Which of 11 crystals of three elements has an effective electron mass of 0.56 mₑ, within 0.05 mₑ? The effective electron mass is calculated with PBE+U in GPAW, one candidate at a time. The structures used here come from an earlier relaxation with PBEsol. Earlier calculations give the band gap of each candidate, as listed in the table below.

| candidate | band gap (eV) |
|---|---|
| Cu2SiO3 (Cmc2_1) | 1.75 |
| TiWO5 (Pmc2_1) | 2.17 |
| CuAuO (Cmme) | 0.41 |
| Cu4SO (P-43m) | 1.60 |
| Ta2ZnO6 (P4_2/mnm) | 2.92 |
| K2AgF3 (P-3m1) | 2.12 |
| WSnO5 (Pmc2_1) | 1.83 |
| Nb2CoO6 (P4_2/mnm) | 1.90 |
| CaTa2O6 (P4_2/mnm) | 2.72 |
| CoP2O6 (P4_2/mnm) | 1.69 |
| VGaO4 (Cmmm) | 0.77 |

Earlier results for crystals of three elements show that those with a larger band gap mostly have a larger effective electron mass. This guides the choice.

The search starts with K2AgF3, which gives 0.69 mₑ. The value exceeds the target, which points to a crystal with a smaller band gap. WSnO5 has 1.83 eV, and its calculation gives 0.53 mₑ. Since this result lies within the tolerance, this crystal is the one sought.